## Adjusting the biaxial strain in the (001) plane to set the strain normal to the plane of SiSn3C4 (P-43m)

The question here is which biaxial strain in the (001) plane brings the strain normal to the plane of SiSn3C4 (P-43m) to -1.9 % within 0.2 %, and we address it with PET-OMat-S in UPET. Runs were possible at -2.4, -1.2, +1.2 and +2.4 % and at no other settings, which limits the question to these points.

The search opens with a run at -2.4 %, which gives 1.9 %.
The value so far was too high. Because a crystal that is stretched in a plane usually gets thinner across it, the next run used -1.2 %, which gave 1.0 %.
A straight line through the last two runs reaches the target at about +2.7 %. The nearest available setting is +2.4 %, which gives -2.0 %.
The value is therefore acceptable, and the search concludes after three runs in total.